I tried to determine the strain along [111] under uniaxial stress at which Mg2Si (antifluorite) reaches a volume per atom of 21.36 Å³, allowing a deviation of 0.02 Å³. All runs were done with PET-MAD-S 1.6 in UPET 0.3.1. My calculations are limited to the settings 0, +0.8, +1.6 and +2.4 %.

For a starting point I chose 0 %. This gave 21.14 Å³. Because stretching a crystal usually gives it more volume, and my value was too low, I tried +0.8 % next and obtained 21.25 Å³. A linear estimate from the last two runs put the target at about +1.60 %. I could not use that value exactly, so I ran +1.6 % instead and obtained 21.35 Å³. That is close enough to the target of 21.36 Å³, and the search ended after three runs.